The question was at which strain along [1-100] under uniaxial stress the uniaxial stress of Sb2Te3 (R-3m) came to -0.910 GPa, within 0.090 GPa. This was answered by r2SCAN+rVV10 calculations in VASP. We could run the calculations at -1.6, -0.8, +0.8 and +1.6 %, and at no other settings.

First run at +0.8 %: 0.447 GPa. The value so far was too high. Since more stretching needs more tensile stress, the next run used -1.6 %, on the side this pointed to, and gave -0.918 GPa. This result was close enough to the target of -0.910 GPa, within the tolerance, and the search was finished. Interpolated between runs: exactly -0.910 GPa at about -1.586 %.